# Mean nearest-neighbour distance across crystals that contain antimony: finding a suitable candidate

The task is to find which of 8 crystals that contain antimony has a mean nearest-neighbour distance of 3.238 Å, within 0.020 Å. The mean nearest-neighbour distance is computed with PET-OMat-S in UPET 0.3.1, one candidate at a time. Each candidate's mean atomic mass is known beforehand and appears in the table below.

| candidate | mean atomic mass (u) |
|---|---|
| In2Sb2Te4SeS (Imm2) | 109.5 |
| Ga2InSbP2 (I-4m2) | 73.0 |
| La4Sb3 (I-43d) | 131.6 |
| AlGa5Sb5As (Pmm2) | 88.3 |
| Ba8Sb4H2O (I4/mmm) | 106.9 |
| LiCu2Sb2 (I4/mmm) | 75.5 |
| Al2Sb6PN7 (Cm) | 57.1 |
| LiSbSe2 (Pmmn) | 71.7 |

In earlier results for crystals that contain antimony, candidates with a higher mean atomic mass mostly showed a larger mean nearest-neighbour distance. That trend guides the selection here.

First up is Al2Sb6PN7, with a calculated mean nearest-neighbour distance of 2.071 Å.

To bring the value up toward the target, we try a higher mean atomic mass. La4Sb3, at 131.6 u, gives 3.234 Å.

The calculation for La4Sb3 gives 3.234 Å, which meets the target. We stop here after two runs.